Which of 10 crystals that contain silicon has a density of 7.7 g/cm³, within 0.2 g/cm³? We calculate the density with PBEsol in Quantum ESPRESSO, one candidate at a time. The mean atomic mass of the candidates is already available and is listed here.

```
candidate     structure  mean atomic mass (u)
Co3RuSi2Ge2          Cm                  59.9
NiPd3Pt2Si3        Amm2                  94.7
CuSi3             P-6m2                  37.0
Mg4SiPbO8         F-43m                  32.9
Si3Sb4            Fd-3m                  81.6
NbMoSiC            P3m1                  57.2
Ni3IrSi8          Pm-3m                  49.4
Pd3PtSi3Ge           Pm                  83.9
ZrHfTi4V2Si8       Cmmm                  49.2
MoSiN2         P6_3/mmc                  38.0
```

Earlier results show that, for crystals that contain silicon, the density is mostly higher where the mean atomic mass is higher. This is the rule we use to pick candidates.

The search opens with CuSi3, whose calculated density is 4.6 g/cm³. The result is below the target. We therefore move to a higher mean atomic mass and try NbMoSiC (57.2 u), which gives 7.4 g/cm³. From a straight line through the previous two results, the target should sit at a mean atomic mass near 59.4 u. The best match left is Co3RuSi2Ge2, whose mean atomic mass is 59.9 u, and it gives 7.8 g/cm³. With that, this crystal meets the target of 7.7 g/cm³, and no further candidates need checking.